# Finding the number of layers that gives WTeS (P-3m1) the minimum direct gap we want

To find the number of layers at which the minimum direct gap of WTeS (P-3m1) comes to 1.682 eV (within 0.003 eV), I did a series of PBE calculations with CP2K. Relaxation of the structures was done earlier, with PBE+D3(BJ). Keep in mind that the calculations can only be done at 1, 2, 3 and 5 layers.

First I tried 3 layers and got 1.528 eV. It came out too low. To find out which way to go, I ran 2 layers as well and got 1.673 eV.

That went the right way but not far enough, so I went further, to 1 layer. It gave 1.680 eV. With that, the target of 1.682 eV is met within the tolerance, and the search is done.